Finding the biaxial strain in the (001) plane that gives NbW2 (Fmmm) the wanted volume per atom

The target is a volume per atom of 16.96 Å³ for NbW2 (Fmmm), within 0.02 Å³, and the setting to be found is the biaxial strain in the (001) plane. All runs use PBE in VASP 6.6.1. Calculations can be run only at the following settings: 0, +0.8, +1.6 and +2.4 %.

The first run, at +0.8 %, gives 16.81 Å³. The value so far is too low. Since stretching a crystal usually gives it more volume, the next run moves to +1.6 %, which gives 16.95 Å³. With this result inside the tolerance, the search for 16.96 Å³ is complete after two runs.